# Search over biaxial strain in the (001) plane for the volume per atom of ZnSnAsP (I2_12_12_1)

Target: a volume per atom of 23.49 Å³ for ZnSnAsP (I2_12_12_1), within 0.05 Å³. Setting varied: biaxial strain in the (001) plane. Method: PET-MAD-S 1.6 in UPET 0.3.1. Values are available at -2, -1, 0, +1 and +2 %. Other settings have no entries.

The search begins at 0 %, with a result of 23.95 Å³. The current value is too high. The next setting is -1 %, because stretching a crystal usually gives it more volume. The result is 23.71 Å³. The last two runs give a linear estimate of about -1.9 %. The next run is at -2 %, the nearest available setting. It gives 23.46 Å³. That is within the tolerance. In total the search took three runs.